Which of 10 films with (010) faces that contain selenium has an ionisation energy of 5.6 eV, within 0.1 eV? We calculate the ionisation energy one candidate at a time with PBEsol in Quantum ESPRESSO.

We start from the band gap of the candidates, as found in earlier calculations.

| candidate | crystal structure | film | band gap (eV) |
|---|---|---|---|
| MgCd3Se2S2(010) | Cm | 8.4 Å | 1.8 |
| Zn5SeS4(010) | Cm | 7.7 Å | 2.3 |
| Pb2TeSe(010) | Pmc2_1 | 15.0 Å | 0.3 |
| BaTiAg2Se4(010) | I222 | 3.7 Å | 1.4 |
| Ba2Bi2Se3O2(010) | C2/m | 4.2 Å | 2.3 |
| Sc2GeTe2Se2(010) | Imm2 | 8.5 Å | 0.5 |
| Cu2SiSeS2(010) | Imm2 | 22.0 Å | 0.3 |
| K2SeCl2O5(010) | – | 11 Å, Se at the surface | 2.4 |
| Pb4Te2SeS(010) | C2/m | 4.4 Å | 1.3 |
| GaCuSeS(010) | Cc | 7.7 Å | 1.3 |

In earlier results for films with (010) faces that contain selenium, candidates with a larger band gap were mostly those with a higher ionisation energy. This informs which one we try next.

Starting with Zn5SeS4(010), we obtain an ionisation energy of 6.0 eV.

To bring the value down, the search moves to a smaller band gap and takes MgCd3Se2S2(010) (1.8 eV), which gives 6.0 eV.

The result is above the target. Next is BaTiAg2Se4(010), with a smaller band gap of 1.4 eV, giving 5.6 eV.

This crystal is the one we were looking for, and the search ends here after three runs.